# Na3SbO3 (I-43m): finding the pressure that gives a chosen density

At what pressure does the density of Na3SbO3 (I-43m) reach 3.91 g/cm³, within 0.04 g/cm³? Calculations with MACE-MPA-0 in MACE 0.3.16 answer this question. Runs are possible at 0, 3, 6 and 9 GPa and at no other setting.

A first calculation at 9 GPa gives 4.13 g/cm³. The current value is too high. Since pressure raises the density, the setting should move accordingly. The next run uses 6 GPa. Its value is 3.98 g/cm³. The last step went the right way but not far enough. The next run, further on at 3 GPa, gives 3.79 g/cm³. The results for 3 GPa and 6 GPa enclose the target of 3.91 g/cm³. These two settings are adjacent among those available. Neither is close enough to the target. The better of the pair is 6 GPa, at 3.98 g/cm³. A straight line through both results crosses the target at roughly 4.9 GPa.